## GeSn2Pb5 (P3m1): the strain along [0001] under uniaxial stress that gives a chosen volume per atom

At which strain along [0001] under uniaxial stress does the volume per atom of GeSn2Pb5 (P3m1) come to 37.222 Å³? The tolerance is 0.020 Å³. Runs are done with PBEsol in the unnamed code. Calculations can be done for -1.5, -0.75, 0, +0.75 and +1.5 % and for no other settings.

First setting +0.75 %. The value comes out as 37.181 Å³. The value so far is too low. It is known that stretching a crystal usually gives it more volume. So the next setting is +1.5 %. It gives 37.234 Å³. Target met: +1.5 % gives 37.234 Å³. Runs made: two runs.